We searched for the pressure at which the lattice parameter a of HfTiS4 (P-4m2) equals 4.204 Å to within 0.008 Å. All runs used PBE as implemented in Quantum ESPRESSO. The accessible settings are restricted to 0, 4, 8, 12 and 16 GPa.

The initial run at 16 GPa resulted in 4.147 Å. So far the result is too low. It is known that pressure usually shortens the lattice parameters. The search therefore moves to 12 GPa. There the value is 4.181 Å. A linear estimate from the last two runs places the target near 9.3 GPa. We used the nearest available setting, 8 GPa, and obtained 4.219 Å. The search ends without a suitable setting. The neighbouring settings 8 GPa and 12 GPa bracket the target of 4.204 Å. Both results lie outside the tolerance. The nearer result is 4.219 Å, obtained at 8 GPa. Linear interpolation places the target at about 9.6 GPa.